We search among 10 crystals of space group Pmm2 for one with a shear modulus of 23.8 GPa within 0.5 GPa, computing one candidate after the other with Stillinger-Weber in LAMMPS. Earlier calculations supply the volume per atom for all candidates. We list them in the table below.

<table>
<tr><th>candidate</th><th>volume per atom (Å³)</th></tr>
<tr><td>Zn4Te2SeS</td><td>24.9</td></tr>
<tr><td>Hg4Te3S</td><td>31.2</td></tr>
<tr><td>CdHgSeS</td><td>26.4</td></tr>
<tr><td>Zn3CdTeSe3</td><td>25.4</td></tr>
<tr><td>Zn2Hg2Te2SeS</td><td>27.2</td></tr>
<tr><td>Zn4TeSeS2</td><td>22.8</td></tr>
<tr><td>Zn4Te3S</td><td>26.1</td></tr>
<tr><td>ZnCd2TeSeS</td><td>26.9</td></tr>
<tr><td>CdHg3Te3Se</td><td>32.2</td></tr>
<tr><td>Hg4SeS3</td><td>25.8</td></tr>
</table>

Among crystals of space group Pmm2, a larger volume per atom mostly goes with a lower shear modulus, according to earlier results. This guides our choice of candidates. First we compute ZnCd2TeSeS and find a shear modulus of 29.9 GPa. That is too high, so we take a crystal with a larger volume per atom: Hg4Te3S, with 31.2 Å³. It gives 15.1 GPa. We need a smaller volume per atom and take Zn2Hg2Te2SeS, with 27.2 Å³. It returns 21.6 GPa. The search uses three runs in total. Its results and its guiding rule narrow the volume per atom down to the range between 26.9 Å³ and 27.2 Å³. The list of untried candidates contains nothing in that range, so we end the search with Zn2Hg2Te2SeS as the closest case, at 21.6 GPa.